# The effective electron mass of In4Te2SeS (Cm) as a function of share of In replaced by Ga

For In4Te2SeS (Cm), which share of In replaced by Ga brings the effective electron mass to 0.171 mₑ, give or take 0.004 mₑ? We find out by running r2SCAN+D4 in VASP 6.6.1. For the structures, we relied on a prior relaxation with r2SCAN+D3(BJ). Keep in mind that the runs are limited to 25, 50, 75 and 100 %.

The first run, at 100 %, gives 0.224 mₑ. We started at the edge of the range and landed too high. From here the search can only go one way, so we try 75 %. This gives 0.173 mₑ. This is within the tolerance, and no further runs are needed.